## Finding the strain along [11-20] under uniaxial stress that gives Lu2S3 (R-3c) the transverse strain we want

At which strain along [11-20] under uniaxial stress does Lu2S3 (R-3c) reach a transverse strain of 0.689 %, within 0.070 %? We answer that by running SevenNet-0 calculations in SevenNet. We can only run it at -2, -1, +1 and +2 %, so those are the settings to pick from.

The first run, at +2 %, gives -0.715 %.
The value so far is too low, and we know that a crystal that is stretched in one direction usually shrinks across it. That points us to -1 %, which gives 0.366 %.
The linear estimate from the last two runs puts the target at about -1.9 %. At -2 %, the nearest option, we get 0.737 %.
-2 % works, giving 0.737 %. We needed three runs to get there.